The question addressed here is at which thickness of a film with (100) faces the maximum atomic spin moment of FeCoB2 (Pmn2_1) comes to 2.078 μB, allowing a deviation of 0.009 μB. Calculations with PBE, run in VASP, are used to answer it. Because runs are possible only at 4.5, 6, 7.5 and 9 Å, any setting outside this list lies beyond what the data set can address.

The initial run is made at 4.5 Å and gives 1.910 μB. The search began at one end of the settings, where the result turned out too low. Only one direction was left open after that, and the following run, at 6 Å, gave 1.957 μB.

Since the last change helped but did not go far enough, the next calculation is placed at 7.5 Å, beyond the previous setting. It gives 2.053 μB. That step moved toward the target without reaching it. Going further in the same direction, the run at 9 Å gives 2.084 μB. This is within the tolerance of the target, so the search ended here after four runs.